The aim is to identify, among 11 crystals that contain phosphorus, one with an elastic constant C44 of 44 GPa (within 2 GPa), calculating candidates one after another with MACE-MPA-0 in MACE 0.3.16. The mean nearest-neighbour distance of each candidate, known from earlier calculations, is listed in the following table.

```
candidate	mean nearest-neighbour distance (Å)
GaIn2P3 (P3m1)	2.49
Mg3Si2GeP6 (P31m)	2.31
Al6As3P2N (P31m)	2.22
InBP2 (P-4m2)	2.18
InP (zinc blende)	2.59
B5Sb2AsP2 (R3m)	2.05
Al2Ga5As5P2 (R3m)	2.44
Zn2AlPN4 (I-4)	1.80
Al3GaPN3 (P3m1)	1.98
BaNbPO2 (P4/mmm)	2.37
GaBP2 (R3m)	2.08
```

Since, for crystals that contain phosphorus, a larger mean nearest-neighbour distance has mostly been found together with a lower elastic constant C44, this trend served as a guide for the choice.

1. For Zn2AlPN4, the first candidate, the result is 135 GPa.
2. The value lies above the target. The search therefore moves to Al2Ga5As5P2, whose mean nearest-neighbour distance of 2.44 Å is larger, and obtains 33 GPa.
3. The linear estimate based on the last two results is a mean nearest-neighbour distance of about 2.37 Å. Of the candidates not yet calculated, BaNbPO2 (2.37 Å) lies nearest and yields 34 GPa.
4. Since the value falls short, a candidate with a smaller mean nearest-neighbour distance comes next. That is Mg3Si2GeP6 (2.31 Å), which gives 16 GPa.
5. With Mg3Si2GeP6, the result departs from the target instead of approaching it, so the mean nearest-neighbour distance cannot be the only factor. Since the value is below the target, the next choice is GaBP2, whose mean nearest-neighbour distance is smaller at 2.08 Å. The result is 44 GPa.

Hence this crystal is the one being looked for, and no further candidates need to be examined.